### Matching a target elastic constant C11 across crystals that contain tungsten

We search 10 crystals that contain tungsten for one with an elastic constant C11 of 326.75 GPa, within 20.00 GPa, and calculate each candidate in turn with PET-OMat-S in UPET.

Earlier calculations give the volume per atom for every candidate, as the following table shows.

```
candidate  structure  volume per atom (Å³)
TiWTe8          P422                29.080
WSi4C5           R3m                10.979
TaRh6W        P4/mmm                14.561
WTeO2         P4/mmm                20.984
ZrWSiN           R3m                14.467
TiCuAgW         P4mm                15.561
PdWGe          P-62m                15.463
NbW        CsCl type                17.122
WTeO6         P4/mmm                14.158
VW2CN2          P3m1                 9.964
```

Earlier results for crystals that contain tungsten suggest a rule of thumb. If the volume per atom is larger, the elastic constant C11 is mostly lower, and this steers the search.

We begin with TaRh6W and obtain an elastic constant C11 of 401.17 GPa.

This is too high, so we move to a crystal with a larger volume per atom: NbW, with 17.122 Å³. It gives 334.15 GPa.

That makes this crystal the one we want, and we stop here.